Reaching a chosen mean nearest-neighbour distance in CuScO2 (R-3m) by adjusting the pressure

For CuScO2 (R-3m), the pressure giving a mean nearest-neighbour distance of 1.9177 Å within 0.0009 Å is sought through rigid-ion Morse calculations in LAMMPS. Runs are available at 0, 1.5, 3, 4.5 and 6 GPa and at no intermediate values.

A first calculation at 6 GPa returns 1.8989 Å. At this stage the result is too low. It is known that pressure usually brings the atoms closer together. The search therefore moves to 4.5 GPa, which yields 1.9033 Å. Following a straight line through the latest pair of runs points to roughly −0.4 GPa. The calculation at 0 GPa returns 1.9179 Å. This lies within the tolerance of the target, so the search ends after three runs.